The aim here is to find the share of In replaced by Al that gives ScInN2 (Cm) a band gap of 2.422 eV within 0.040 eV. All calculations were done with HSE06 in VASP. The structures used here are those obtained from an earlier relaxation with r2SCAN. Only 0, 33.3, 66.7 and 100 % can be used as settings.

The first run, at 100 %, gives 1.902 eV.

The value from the first run, taken at an end of the range, was too low. The settings left to try all lie on the same side of it. Of these, 66.7 % is next, with a result of 2.404 eV. This run, at 66.7 % with 2.404 eV, satisfies the target, and I stopped the search after two runs.